**Screening crystals of space group R3 by density**

To find which of 10 crystals of space group R3 reaches a density of 4.0 g/cm³ (within 0.2 g/cm³), I ran PBEsol in Quantum ESPRESSO 7.5 on one candidate after another.

These are the candidates and their mean atomic mass, which I already had.

```
candidate      mean atomic mass (u)
Mg2TiSiO6                     22.06
MgZnSn2O6                     42.31
Fe3PdPt3                     122.74
NaLi3Nb4O12                   30.37
Co3NiSi3Ge                    49.05
TaNbMoP3                      77.12
LiV2HO6                       20.58
Cr2AlCuS6                     38.69
Co3IrSi4                      60.17
Ba2SrAl3Si3H3                 44.21
```

Earlier results for crystals of space group R3 suggest that the density is mostly higher when the mean atomic mass is higher. That guided my choice.

For Co3NiSi3Ge, my first candidate, the density is 7.4 g/cm³. This is too high, so a crystal with a lower mean atomic mass is next: LiV2HO6, with 20.58 u. It gives 3.7 g/cm³. Linearly, the last two results point to a mean atomic mass of about 22.89 u. The nearest remaining crystal is Mg2TiSiO6 with 22.06 u. It comes out at 3.9 g/cm³. So this crystal is the answer, after three runs.